# Finding the strain along [110] under uniaxial stress at which TaNbB2O8 (I-4m2) reaches a chosen minimum direct gap

Suppose we need TaNbB2O8 (I-4m2) with a minimum direct gap of 3.16 eV, within 0.01 eV. Which strain along [110] under uniaxial stress achieves this? Calculations with LDA in VASP will tell. Calculations are available only at the following settings: -1, 0, +1 and +2 %.

To start, we try 0 %, which gives 3.13 eV.

The value is too low, but one result does not show the direction. A second run at −1 % gives 3.16 eV.

Here the result meets the target within the tolerance, and the search is complete after two runs.